## Finding the strain along [111] under uniaxial stress that gives Ba2YNbO6 (Fm-3m) a chosen volume per atom

We look for the strain along [111] under uniaxial stress that brings the volume per atom of Ba2YNbO6 (Fm-3m) to 15.369 Å³ within 0.007 Å³, calculating with PBE in VASP. Calculations are available only at the following settings: -0.75, 0, +0.75 and +1.5 %.

The first run, at +0.75 %, gives 15.421 Å³. Because stretching a crystal usually gives it more volume, a result that is too high tells us which side to search next. The protocol takes −0.75 % and obtains 15.326 Å³. The last two runs, joined by a straight line, point to roughly −0.07 %. The closest setting that can be used is 0 %, and it yields 15.374 Å³. This value satisfies the tolerance, so the protocol stops at this point.